Goal: an ionisation energy of 4.880 eV for AlSb (zinc blende), within 0.003 eV, set by thickness of a film with (110) faces. All runs are RPBE calculations in PySCF 2.15.1. The calculations used structures previously relaxed with PBEsol. Permitted settings for the runs are 4.4, 8.7, 13.1 and 17.5 Å. Intermediate values are not available.

At 8.7 Å, the result is 4.921 eV. The result exceeds the target. A second run at 4.4 Å, to find the direction, gives 5.219 eV. That step went the wrong way. At 13.1 Å, on the opposite side, the result is 4.886 eV. The last step went the right way but not far enough. The next run, at 17.5 Å, gives 4.879 eV. The target is met within the tolerance, which ends the search.